# Selection from films with (110) faces that contain nickel by maximum atomic spin moment

The aim was to find which of 12 films with (110) faces that contain nickel had a maximum atomic spin moment of 0.74 μB, within 0.10 μB. The maximum atomic spin moment was calculated for one candidate at a time with PBEsol in VASP 6.6.1.

For each candidate the density of states near the Fermi level was known from earlier calculations, as listed in the following table.

| candidate | crystal structure | film | DOS within 0.2 eV of the Fermi level (states/eV per atom) |
|---|---|---|---|
| Fe3Ni(110) | Fm-3m | 4.0 Å | 1.049 |
| MnFe3NiPt(110) | P4mm | 3.6 Å | 1.155 |
| Co3Ni2Ru(110) | Pmmm | 6.1 Å | 1.439 |
| Ni(110) | fcc | 13.5 Å | 1.748 |
| FeNi4Pt(110) | – | 8 Å, Fe at the surface | 1.157 |
| MnFeCo2Ni2Pt2(110) | – | 8 Å, Fe at the surface | 1.040 |
| Fe4Ni(110) | I4/m | 8.8 Å | 1.149 |
| NiCuPd2(110) | – | 8 Å, Cu at the surface | 1.451 |
| MnNi2Ge(110) | Heusler | 6.1 Å | 0.584 |
| NiPd(110) | P4/mmm | 7.5 Å | 1.682 |
| Co3Ni(110) | P4/mmm | 3.4 Å | 1.251 |
| FeNi2Pt(110) | Pmmm | 4.2 Å | 1.066 |

Among films with (110) faces that contain nickel, earlier results had shown that the maximum atomic spin moment was mostly smaller where the density of states near the Fermi level was higher. The candidates were picked with this in mind.

1. Co3Ni(110) came first and gave a maximum atomic spin moment of 1.81 μB.
2. Since the value exceeded the target, NiCuPd2(110), with its higher density of states near the Fermi level of 1.451 states/eV per atom, was taken next, giving 0.75 μB.

This crystal met the target within the tolerance, so the search ended here.